Goal: a minimum direct gap of 4.75 eV, within 0.20 eV, among 10 crystals of space group C2. Candidates are calculated singly with PBEsol in GPAW 26.7.0. Table: volume per atom for each candidate, taken from earlier calculations.

```
candidate     volume per atom (Å³)
LuYSi2O7                    12.785
TiC3O8                       8.831
SiCO4                       13.383
Al6SbAs2P3                  22.591
Al2In4Sb3As3                29.108
Li6HS2I                     18.051
Li6HS2Br                    17.391
LiAgP2Se6                   22.466
Si2Se3S                     24.484
Li6HS2Cl                    17.011
```

The choice of candidate rests on a trend from earlier results for crystals of space group C2. Those with a larger volume per atom mostly show a smaller minimum direct gap. The calculation for Li6HS2Cl, the first candidate, gives 3.80 eV. The value falls short of the target. A crystal with a smaller volume per atom is next, SiCO4 with 13.383 Å³, and it gives 4.80 eV. Its value matches the target of 4.75 eV within the tolerance, so this is the crystal we were looking for.